Using GLLB-SC in GPAW 26.7.0, we searched for the biaxial strain in the (0001) plane at which the minimum direct gap of WTe2 (P6_3/mmc) came to 1.15 eV, within 0.01 eV. The atomic positions and cell shapes came from an earlier relaxation with rev-vdW-DF2. For this question, the available settings were 0, +0.8, +1.6 and +2.4 %, and each run used one of these values.

I started at +0.8 %, which gave 1.25 eV. The value was above the target. Since one run could not show the direction, a second run was made at +1.6 %, which gave 1.15 eV. This was within the tolerance of the target, so the search ended.